The search covers 12 films that contain cadmium, with the goal of an electron affinity of 5.64 eV within 0.04 eV. One candidate at a time is calculated with LDA, run in the unnamed plane-wave code.

The table below gives the band gap of each candidate, taken from earlier calculations.

<table>
<tr><th>candidate</th><th>crystal structure</th><th>film</th><th>band gap (eV)</th></tr>
<tr><td>MgCdS2(11-20)</td><td>P3m1</td><td>6.0 Å</td><td>2.51</td></tr>
<tr><td>ZnCd2Te2Se(010)</td><td>Imm2</td><td>8.7 Å</td><td>1.08</td></tr>
<tr><td>Mg2CdHg2Te3S2(010)</td><td>Cm</td><td>6.5 Å</td><td>1.59</td></tr>
<tr><td>CdO(10-10)</td><td>wurtzite</td><td>9.3 Å</td><td>0.31</td></tr>
<tr><td>ZnCdTeSe(11-20)</td><td>R3m</td><td>10.5 Å</td><td>1.18</td></tr>
<tr><td>CdSnTe2(11-20)</td><td>R-3m</td><td>4.3 Å</td><td>0.72</td></tr>
<tr><td>CdPbTe2(11-20)</td><td>R-3m</td><td>4.4 Å</td><td>0.94</td></tr>
<tr><td>MgCd3O4(10-10)</td><td>–</td><td>12 Å, Mg at the surface</td><td>0.55</td></tr>
<tr><td>ZnCdSe2(11-20)</td><td>P3m1</td><td>4.1 Å</td><td>2.34</td></tr>
<tr><td>Mg2ZnCdO4(11-20)</td><td>P3m1</td><td>8.2 Å</td><td>1.62</td></tr>
<tr><td>Zn2CdHg2Te5(010)</td><td>Cm</td><td>8.8 Å</td><td>1.12</td></tr>
<tr><td>ScInCdO4(11-20)</td><td>R3m</td><td>3.4 Å</td><td>2.04</td></tr>
</table>

Previous work on films that contain cadmium indicates that a larger band gap usually accompanies a smaller electron affinity. This relation helps decide which candidate to try next. The first calculation, for ZnCd2Te2Se(010), yields an electron affinity of 4.25 eV. The result lies below the target, so the next choice is CdO(10-10), with a smaller band gap of 0.31 eV. This gives 5.63 eV. Its result matches the target of 5.64 eV within the tolerance, so the search stops after two runs with this crystal.